Which of the crystals of space group Cm that contain phosphorus has the band gap we want?

The search here runs through 12 crystals of space group Cm that contain phosphorus, looking for a band gap of 1.05 eV within 0.06 eV. Each candidate is calculated in turn with SCAN, using VASP. The atoms sit where a prior relaxation with PBEsol placed them.

The mean atomic mass of every candidate is already known and is listed below.

```
candidate       mean atomic mass (u)
Al5Sb3AsP                         61
Al4AsP3                           34
AlGaIn4As5P                       80
In4B2Sb2AsP3                      74
TaNb3AsP3                         78
InB2PN2                           33
Al2In3SbP4                        64
AlGa3As2P2                        56
Al5Sb2As2P                        56
Al5In3Sb4As2P2                    74
GaInAsP                           73
Ga5In2Sb5P2                       89
```

Earlier results for crystals of space group Cm that contain phosphorus show that those with a higher mean atomic mass mostly have a smaller band gap, which helps guide the choice.

The first candidate is Al2In3SbP4, and its band gap comes out as 0.60 eV. To bring the value up, a crystal with a lower mean atomic mass is chosen: AlGa3As2P2, at 56 u. It gives 1.56 eV. A linear estimate aims at a mean atomic mass of about 60 u, and Al5Sb3AsP, at 61 u, is the nearest candidate remaining. It gives 1.02 eV. That matches the target of 1.05 eV, so this crystal is the one sought.